The minimum direct gap of Ga2TeS2 (I4_1md) as a function of biaxial strain in the (001) plane

Calculations with PBEsol, run in GPAW, are used to locate the biaxial strain in the (001) plane at which the minimum direct gap of Ga2TeS2 (I4_1md) comes to 1.803 eV, with a tolerance of 0.010 eV. Calculations are available at -3.6, -2.4, -1.2 and 0 % and at no other settings.

Starting at −2.4 % gives a value of 1.907 eV. Because one result cannot indicate the direction, and this one lies above the target, a second point at −1.2 % is calculated. It comes out at 2.007 eV.

The linear estimate from the last two runs is about −3.6 %, and the nearest available setting, −3.6 %, yields 1.799 eV. Since this falls within the tolerance, the search is complete.